Among 12 crystals that contain lead, we look for one with a Young's modulus of 62 GPa within 8 GPa. The Young's modulus is calculated for one candidate at a time with r2SCAN+rVV10 in the unnamed code.

Earlier calculations provide the mean nearest-neighbour distance for every candidate. The following table collects these values.

| candidate | mean nearest-neighbour distance (Å) |
|---|---|
| ZrGePb2O6 (Amm2) | 1.9772 |
| PbGeO3 (Cmcm) | 2.0318 |
| PbSe (C2/m) | 2.8030 |
| GePbSe2 (R3m) | 2.6848 |
| CaZr2PbO6 (Cmmm) | 2.1804 |
| PbTiO3 (cubic perovskite) | 2.1245 |
| SiPbO3 (Cmcm) | 1.9430 |
| SnPb3Te4 (Pm-3m) | 3.2271 |
| PbSeO3 (P2_1/m) | 1.8613 |
| Pb3I5Br (P3m1) | 3.1933 |
| Sn3PbTe4 (Pm-3m) | 3.1867 |
| PbCl2 (P3m1) | 2.9100 |

The choice of candidates is guided by earlier results for crystals that contain lead. In these, the Young's modulus is mostly lower when the mean nearest-neighbour distance is larger.

1. For PbTiO3, the first candidate, the Young's modulus is 270 GPa.
2. Too high a result calls for a larger mean nearest-neighbour distance. The candidate SnPb3Te4, at 3.2271 Å, gives 70 GPa.

This crystal is the one that was sought. Its value matches the target of 62 GPa within the tolerance.